Matching a target maximum zone-centre phonon frequency without LO shift within crystals of space group I4/mmm

Among 10 crystals of space group I4/mmm, the aim is to find one whose maximum zone-centre phonon frequency without LO shift is 245 cm⁻¹, within 10 cm⁻¹. Each candidate is calculated in turn with PBEsol using the unnamed plane-wave code. Already available for all candidates is the mean atomic mass, listed here:

```
candidate  mean atomic mass (u)
Fe2NiPt5                 143.22
Lu3InN4                   86.97
CuPt8                    180.47
Al3Sn                     49.91
YSc2InP4                  52.19
InCuAu2                  143.08
TiMo2                     79.92
SrAl4                     39.11
HfMo3N4                   65.30
BaNi2As2                  80.91
```

For crystals of space group I4/mmm, earlier results suggest that the maximum zone-centre phonon frequency without LO shift is mostly lower where the mean atomic mass is higher. The choice of candidates follows this trend. The calculation for TiMo2, the first candidate, gives 264 cm⁻¹. That is too high, so a crystal with a higher mean atomic mass comes next: BaNi2As2, whose mean atomic mass is 80.91 u. It gives 250 cm⁻¹. Since the value is within the tolerance, this crystal is the answer, and no further crystals need to be checked.